The task is to find the biaxial strain in the (0001) plane at which ZrTa6C7 (R-3m) has a density of 13.253 g/cm³, within 0.030 g/cm³, using PBEsol calculations in the unnamed code. The search is confined to -1.5, -0.75, 0, +0.75 and +1.5 %, as these are the only settings at which runs can be made.

At 0 %, the starting point, the result is 13.402 g/cm³. The result so far is too high, and physics points the way: stretching a crystal usually lowers its density. Moving accordingly to +0.75 % gives 13.273 g/cm³. This lands close enough to the target of 13.253 g/cm³, and the search stops there.